Finding the pressure that gives Sc3Si2N3O4 (I-4m2) a chosen minimum direct gap

The task is to find the pressure at which the minimum direct gap of Sc3Si2N3O4 (I-4m2) reaches 2.230 eV, within 0.004 eV. Calculations with LDA in SIESTA answer it. Before these calculations, the structures had been relaxed with r2SCAN. Settings are fixed in advance. They are 0, 2.5, 5, 7.5 and 10 GPa, and runs are possible at these only.

A first calculation at 10 GPa gives 2.261 eV.
Run one sat at the edge of the available settings. It came out too high. The remaining candidates all lie on one side. Next is 5 GPa. Its value is 2.221 eV.
The runs at 5 GPa and 10 GPa lie on either side of the target. The setting 7.5 GPa lies between them. There the value is 2.242 eV.
Settings 5 GPa and 7.5 GPa are adjacent. One result lies above 2.230 eV and the other below. Neither falls within the tolerance. The search stops here. The nearest result is 2.221 eV, from 5 GPa. A straight-line estimate for the target is about 6.1 GPa.